We ask at which strain along [001] under uniaxial stress the volume per atom of KLaTi2O6 (Pmm2) reaches 12.17 Å³, within 0.02 Å³, and answer this with PBE calculations in VASP. No settings other than -2.4, -1.2, 0, +1.2 and +2.4 % were considered in the runs.

We begin at 0 %, where the calculation yields 12.34 Å³.

The current value is too high, and the physics offers a clear guide here: stretching a crystal usually gives it more volume. Following this, the search turns to -2.4 %, where the value is 12.16 Å³.

The value falls within the tolerance, and the search stops here, having used two runs.